Which of 11 crystals that contain aluminium has a Fermi velocity of 7.1 ×10⁵ m/s, within 0.3 ×10⁵ m/s? We calculated the Fermi velocity one candidate at a time with AM05 in Elk. The geometries used here come from earlier relaxations with r2SCAN.

We already had the mean atomic mass of each candidate, listed here.

| candidate | structure | mean atomic mass (u) |
|---|---|---|
| MnAlCo2 | Heusler | 50 |
| MnAlNi2 | Heusler | 50 |
| TiAl | P4/mmm | 37 |
| NbAl | Cmmm | 60 |
| AlAu | R-3m | 112 |
| AlRu | CsCl type | 64 |
| AlAu | Cmmm | 112 |
| AlW | Cmmm | 105 |
| V2Al | I4/mmm | 43 |
| AlNi | Cmcm | 43 |
| AlAu | CsCl type | 112 |

The choice is guided by earlier results for crystals that contain aluminium, in which a higher mean atomic mass mostly came with a higher Fermi velocity.

For MnAlNi2, the first candidate, the Fermi velocity is 4.2 ×10⁵ m/s. The value is below the target, and the next candidate therefore has a higher mean atomic mass. For NbAl, with 60 u, the result is 5.4 ×10⁵ m/s. Too low, so a higher mean atomic mass was needed next. AlRu, with a mean atomic mass of 64 u, yields 5.6 ×10⁵ m/s. Since the result is too low, we chose AlW, whose mean atomic mass is higher at 105 u, and obtained 6.9 ×10⁵ m/s. The search ends with AlW, whose value of 6.9 ×10⁵ m/s meets the target after four runs.